## Searching among sheets that contain phosphorus for a target energy above the bulk

Which of 14 sheets that contain phosphorus has an energy above the bulk of 0.30 J/m², to within 0.02 J/m²? To answer this, the energy above the bulk is calculated with PBE+D3(BJ) in VASP for one candidate at a time. The mean nearest-neighbour distance of each candidate is known from earlier calculations and is listed below.

| candidate | form | mean nearest-neighbour distance (Å) |
|---|---|---|
| ZrPtP2F2 | 2 layers | 2.15 |
| CaNiPI | 2 layers | 2.62 |
| ZrTiP2Cl2 | 2 layers | 2.50 |
| MoPI | single layer | 2.55 |
| ScNbP2Br2 | 3 layers | 2.51 |
| P2S3 | single layer | 2.14 |
| Ni3P3TeCl3 | single layer | 2.25 |
| SnP2S6 | single layer | 2.10 |
| InPN2 | 2 layers | 1.81 |
| GaSb2AsP2 | single layer | 2.48 |
| SbP2 | 2 layers | 2.37 |
| TiPI | 4 layers | 2.56 |
| CuSbPCl | 4 layers | 2.52 |
| SbAsP2 | 4 layers | 2.43 |

The choice is guided by a trend in earlier results for sheets that contain phosphorus: those with a larger mean nearest-neighbour distance mostly show a higher energy above the bulk.

The first candidate is SbAsP2, for which the energy above the bulk comes out as 0.72 J/m². To lower the result, the search moves to a smaller mean nearest-neighbour distance, selecting SnP2S6 (2.10 Å). The value obtained is 0.29 J/m². With this value, the crystal meets the target of 0.30 J/m² and the search is complete after two runs.